Which of the 14 crystals that contain calcium has a shear modulus of 23 GPa, within 2 GPa? To answer this, candidates were calculated one after another with PET-OMAD-S in UPET. Earlier calculations provide the mean nearest-neighbour distance of each candidate. These are collected in the following table.

| candidate | structure | mean nearest-neighbour distance (Å) |
|---|---|---|
| CaPb | P4/mmm | 3.3869 |
| NaCaI3 | Pnma | 3.0647 |
| CaNi2Ge2 | I4/mmm | 2.4920 |
| Ca3MgS4 | Pm-3m | 2.7690 |
| Ca3TlN | Pm-3m | 2.6397 |
| Ca2SbI | R-3m | 3.1411 |
| SrCa2BiN | P4/mmm | 2.6661 |
| Ca2CuO3 | Immm | 2.0345 |
| Sr3CaTe4 | Pm-3m | 3.2657 |
| CaPd2Si2 | I4/mmm | 2.5588 |
| SrCa3O4 | Pm-3m | 2.4354 |
| Sr3Ca | Cu3Au type | 4.1028 |
| CaAl2Si2 | P-3m1 | 2.5995 |
| Ca2AlSb | Amm2 | 2.9855 |

Among crystals that contain calcium, earlier results show that a larger mean nearest-neighbour distance generally goes with a lower shear modulus. This trend guided the choice of candidates. We began with SrCa2BiN, for which the shear modulus was calculated to be 45 GPa. Since the value was too high, Ca2SbI was calculated next, its mean nearest-neighbour distance of 3.1411 Å being larger. The result was 16 GPa. A linear estimate based on the two latest results puts the target near a mean nearest-neighbour distance of 3.0264 Å. The nearest remaining candidate is NaCaI3, with 3.0647 Å, which yielded 5 GPa. Against expectation, NaCaI3 took the value further from the target. The mean nearest-neighbour distance therefore does not determine the outcome on its own, and the search proceeded. To raise the value, a candidate with a smaller mean nearest-neighbour distance was selected. Ca3MgS4, with 2.7690 Å, gave 42 GPa. Fitting a straight line to the last two results suggests a mean nearest-neighbour distance of roughly 2.9208 Å. Ca2AlSb, at 2.9855 Å, is the closest of the candidates left and gave 23 GPa. As the value lies within the tolerance, this is the crystal sought, found after five runs.